The task is to find the pressure at which V3Ag (Cu3Au type) has a Fermi velocity of 2.456 ×10⁵ m/s, to within 0.006 ×10⁵ m/s. Calculations with r2SCAN+rVV10, performed in VASP, provide the answer. Calculations can be carried out only at the following settings: 0, 2.5, 5 and 7.5 GPa.

Starting at 0 GPa, the value comes out as 2.412 ×10⁵ m/s. An extreme setting was tried first. Its result falls short of the target, which leaves settings on one side only. Next: 2.5 GPa, with 2.455 ×10⁵ m/s. The result falls within the tolerance, and the search stops after two runs.